**Adjustment of biaxial strain in the (010) plane to reach the required volume per atom of TiGe2O6 (C2)**

For TiGe2O6 (C2), the biaxial strain in the (010) plane was sought at which the volume per atom equalled 16.348 Å³ to within 0.040 Å³. All runs used SevenNet-l3i5 in SevenNet. Only the settings -3, -2, -1 and 0 % were available for runs.

The first run, at −2 %, gave 15.812 Å³. Because stretching a crystal usually gives it more volume, and because the value so far was too low, the search continued with −1 %. This run gave 16.078 Å³.

The last two runs, joined by a straight line, indicated about 0.0 %. At 0 %, the closest available, the result was 16.348 Å³. This satisfied the target value, 16.348 Å³, within the tolerance. The search was stopped after three runs.